The task is to find, among 10 crystals of space group P-6m2, one whose effective hole mass is 0.34 mₑ within 0.05 mₑ. Calculations use r2SCAN in the unnamed plane-wave code, one crystal at a time.

The table lists the minimum direct gap of every candidate, taken from earlier calculations.

```
candidate,minimum direct gap (eV)
Pb6SeS5,1.597
GaAlN2,2.419
La2BeAs2Te,1.865
Na6BiSb,0.564
ScAlBi2O6,2.033
Y2GaInO6,3.178
LaScIn2O6,2.021
LaLuO3,2.518
RbSr2AsBr2,0.863
Pb6TeSe5,1.159
```

Among crystals of space group P-6m2, a larger minimum direct gap has mostly gone with a larger effective hole mass in earlier results, and the choice follows this.

For Y2GaInO6, the first candidate, the result is 1.23 mₑ. Too high, so next is LaScIn2O6, with its smaller minimum direct gap (2.021 eV). It comes out at 0.88 mₑ. The result exceeds the target, so the search moves to a smaller minimum direct gap: Pb6TeSe5 (1.159 eV) yields 0.32 mₑ. This is the crystal that was sought, and the search ends.